### GaAs (Pa-3): mean nearest-neighbour distance as a function of pressure

Which pressure gives GaAs (Pa-3) a mean nearest-neighbour distance of 2.433 Å? The tolerance is 0.001 Å. Runs with PBE in GPAW 26.7.0 settle this. Runs are available only at the following settings: 0, 1.5, 3 and 6 GPa.

Run one is at 3 GPa. It gives 2.446 Å.

The result up to now is too high. The relevant fact is that pressure usually brings the atoms closer together. This points toward 6 GPa. At 6 GPa the value is 2.433 Å.

The result matches the target of 2.433 Å within the tolerance. The search stops after two runs.